### Finding the biaxial strain in the (0001) plane that gives MgHgS2 (R3m) a chosen mean nearest-neighbour distance

We want to find the biaxial strain in the (0001) plane at which MgHgS2 (R3m) has a mean nearest-neighbour distance of 2.4943 Å, give or take 0.0020 Å. To get there we run PET-MAD-S 1.6 calculations in UPET. The list of possible settings is short: -3, -1.5, 0, +1.5 and +3 %. Nothing outside that list can be run.

At 0 %, our first calculation comes out at 2.4852 Å. The result is too low. It helps to recall that stretching a crystal usually moves its atoms apart. Following that, we try +3 %, which gives 2.5054 Å. If we draw a straight line through the last two points, it hits the target near +1.4 %. So we run at +1.5 %, the closest available setting, and get 2.4947 Å. This result is close enough to the target of 2.4943 Å, which ends the search.